# Finding a crystal of the desired longitudinal speed of sound among crystals that contain silicon

Calculations with PET-OMat-S in UPET were made one candidate at a time to find which of 14 crystals that contain silicon had a longitudinal speed of sound of 3.74 km/s, with a tolerance of 0.20 km/s. Before the search, the mean atomic mass of every candidate was available. These values are listed in the table that follows.

```
candidate   structure  mean atomic mass (u)
TiNiSi4          R-3m                 36.48
Pt4SiGe3           Pm                128.29
Si5Ge3           Amm2                 44.79
Ti6CrSiC4       P-6m2                 34.61
ZrSiS          P4/nmm                 50.46
Co2PdIrSi4         Pm                 66.11
MoSiC2           P3m1                 37.01
SiC              R-3m                 20.05
ZrMoSi           Fmmm                 71.75
Pt2SiGe          P2_1                122.72
TiSi3Ge4        P-43m                 52.83
Si5Pb            C2/m                 57.94
Li4SiGeSe6         Cm                 50.19
PdIrSi2          Pmm2                 88.70
```

Among crystals that contain silicon, a higher mean atomic mass had mostly gone with a lower longitudinal speed of sound in earlier results. The choice of candidates followed this trend.

The first candidate was Ti6CrSiC4, whose longitudinal speed of sound came out at 8.50 km/s.

The value lay above the target. The next candidate therefore had a higher mean atomic mass: PdIrSi2, with 88.70 u, which gave 5.10 km/s.

By a linear estimate through the last two results, the target lay at a mean atomic mass of about 110.34 u. Of those not yet calculated, Pt2SiGe, at 122.72 u, came closest. It gave 3.73 km/s.

With this, the crystal in question had been found, and the search concluded.